At what biaxial strain in the (010) plane does the band gap of ZrMoO5 (Pm) come to 0.674 eV, within 0.010 eV? Calculations with PBE in VASP 6.6.1 provide the answer. Only a fixed set of settings could be run, namely -1, -0.5, 0, +0.5 and +1 %.

I began at 0 %, which gave 0.812 eV. Too high a value and no indication of direction led to a second run, at -1 %, which yielded 0.680 eV. With this value inside the tolerance, I ended the search, having made two runs.